**Locating a target volume per atom among crystals that contain iron**

The search covers 9 crystals that contain iron, with a volume per atom of 11.5 Å³, within 0.1 Å³, as the aim. One candidate at a time is calculated with PBEsol in SIESTA 5.4.2.

Already known for each candidate is the mean atomic mass, listed as follows.

```
candidate          mean atomic mass (u)
TaAlFe2 (Heusler)                 79.91
FeCo3 (R-3m)                      58.16
Fe3Ni2 (I4/mmm)                   56.98
Fe3NiPdPt (Pmm2)                  87.95
Fe4Co5Pd (Cmmm)                   62.45
Fe2PO5 (I4_1/amd)                 27.83
LaFeAsO (P4/nmm)                  71.42
FeCo3 (Pmm2)                      58.16
GaFe2P (P2_1)                     53.10
```

The choice is guided by earlier results for crystals that contain iron, in which the volume per atom is mostly larger where the mean atomic mass is higher.

For FeCo3 (R-3m), the first candidate, the volume per atom comes out as 10.6 Å³. The result is too low, which points to a higher mean atomic mass. The next candidate is therefore Fe4Co5Pd, with a mean atomic mass of 62.45 u, and it gives 11.5 Å³. With this value inside the tolerance, the search is complete after two runs.